**Screening of crystals that contain cobalt for a chosen elastic constant C11**

One at a time, 11 crystals that contain cobalt are calculated with PET-OMat-S in UPET until one gives an elastic constant C11 of 124.18 GPa within 9.00 GPa.

As a starting point, the table below gives the volume per atom of each candidate from earlier calculations.

```
candidate,structure,volume per atom (Å³)
Ti4CoNiRh2,P4/mmm,14.29
Y2CoAg,P4/mmm,21.45
TiAlCoCu,P4mm,13.14
Mg5Co9P7,P-6,12.56
Be3CoO4,I-42m,8.15
Ga3Co2Ir,P4/mmm,12.78
TaCo2Rh,P4/mmm,12.99
Co4RuSi10,R-3m,13.30
LaCeCo2Si2,P4mm,19.37
Co5NiRu2,P4/mmm,11.59
SrCoF6,R-3m,12.79
```

Within crystals that contain cobalt, previous results link a larger volume per atom mostly to a lower elastic constant C11. The next candidate is chosen with this in mind. We begin with Be3CoO4, obtaining 262.61 GPa. Since the value is too high, Co4RuSi10 is tried next, having a larger volume per atom of 13.30 Å³. It yields 242.10 GPa. A larger volume per atom is needed, and LaCeCo2Si2 (19.37 Å³) is calculated next, returning 152.00 GPa. Next comes Y2CoAg, whose volume per atom of 21.45 Å³ is closest to the linear estimate of 21.24 Å³. Its result is 122.77 GPa. Matching the target of 124.18 GPa, this crystal is the one sought, found after four runs.